Candidates among single layers for a chosen minimum direct gap

The search covers 12 single layers, and ends when a candidate with a minimum direct gap of 4.03 eV, within 0.05 eV, is found. Each MS2 calculation is done in GPAW. Each candidate's mean nearest-neighbour distance is already known from earlier work and is given in the table below.

| candidate | mean nearest-neighbour distance (Å) |
|---|---|
| GaN | 1.8756 |
| SnS2 | 2.5663 |
| WMoS4 | 2.4025 |
| Sc2Te2Se | 2.7870 |
| MoTe2 | 2.7001 |
| ZrPtSe2S2 | 2.4650 |
| GaInTe2 | 2.6733 |
| WMoTe4 | 2.7004 |
| AlN | 1.7975 |
| GaInSe2 | 2.5553 |
| InSbSe3 | 2.7523 |
| HfS2 | 2.5408 |

Earlier results for single layers show that those with a larger mean nearest-neighbour distance mostly have a smaller minimum direct gap, which guides the choice of candidate.

First, WMoTe4 is calculated: 1.20 eV. This is too low, so a crystal with a smaller mean nearest-neighbour distance is tried next: AlN, whose mean nearest-neighbour distance is 1.7975 Å. It gives 4.01 eV. This crystal is therefore the one that was looked for, and no further candidates need checking.